Which of 9 crystals that contain thallium has a density of states near the Fermi level of 0.099 states/eV per atom, within 0.020 states/eV per atom? To find out, we calculate the density of states near the Fermi level with LDA in SIESTA 5.4.2 for one candidate after another. For each candidate, the volume per atom from earlier calculations is as follows.

```
candidate	structure	volume per atom (Å³)
InTlSb2	P4/mmm	27.37
Tl2BiSb	P4/mmm	28.85
InTlBi2	P4/mmm	28.83
TlNi2S2	I4/mmm	16.80
TlCu2S2	I4/mmm	17.72
Tl4GeC2	R3m	21.80
GaTlTeSe	P-3m1	29.28
TlBi	CsCl type	28.94
TlCuTe2	I-42d	30.39
```

Earlier results for crystals that contain thallium show that those with a larger volume per atom mostly have a lower density of states near the Fermi level. This guides the choice of the next candidate.

For the first candidate, TlBi, the density of states near the Fermi level comes out as 0.587 states/eV per atom. The value is too high, which points to a larger volume per atom. The next choice, TlCuTe2 at 30.39 Å³, yields 0.101 states/eV per atom. The search therefore ends with this crystal.